Tuning the minimum direct gap of ZrHfCl8 (P-1) by biaxial strain in the (100) plane

The target is a minimum direct gap of 5.16 eV for ZrHfCl8 (P-1), with a tolerance of 0.01 eV. We vary the biaxial strain in the (100) plane and compute each setting with HSE06@PBE in GPAW. Before these calculations, we relax the crystal structures with PBE+D3(BJ). Runs are possible only at -3.6, -2.4, -1.2 and 0 %, and the search therefore stays within this set.

We start at 0 % and obtain 5.27 eV. The value from the first run is too high. That run used an extreme setting, so the search moves to the one side left open and tries −2.4 %. The result is 5.16 eV. This lies within the tolerance, and the search ends after two runs.